# Choice of thickness of a film with (110) faces for a target density of states near the Fermi level in YRh (CsCl type)

Problem: at which thickness of a film with (110) faces does the density of states near the Fermi level of YRh (CsCl type) reach 0.654 states/eV per atom, within 0.002 states/eV per atom? Calculations with PBE in VASP 6.6.1 answer this. The geometries come from an earlier relaxation with PBEsol. Only the following settings are available for calculation: 4.8, 7.2, 9.6 and 12 Å.

The first run, at 9.6 Å, gives 0.648 states/eV per atom. The value lies below the target. With only one run, the direction is unknown, so 4.8 Å is tried next. It yields 0.570 states/eV per atom. Wrong direction. The next run, at 12 Å on the other side, gives 0.653 states/eV per atom. This meets the target 0.654 states/eV per atom within the tolerance. The search ends, having taken three runs.